Finding the biaxial strain in the (0001) plane that gives In4SeS3 (P-3m1) the wanted volume per atom

The question here is at which biaxial strain in the (0001) plane the volume per atom of In4SeS3 (P-3m1) reaches 27.377 Å³, within 0.070 Å³. We answer it with r2SCAN+D3(BJ) calculations in VASP. Runs can only be done at the following settings: -1, 0, +1 and +2 %.

Our first run is at 0 %, with a result of 27.226 Å³.

The value so far is too low. Since stretching a crystal usually gives it more volume, the next setting to try is +1 %, and it gives 27.566 Å³.

This search finishes without a setting inside the tolerance. The closest result is 27.226 Å³, from 0 %. The target of 27.377 Å³ falls between the results of the neighbouring settings 0 % and +1 %, and a straight-line estimate places it near +0.4 %.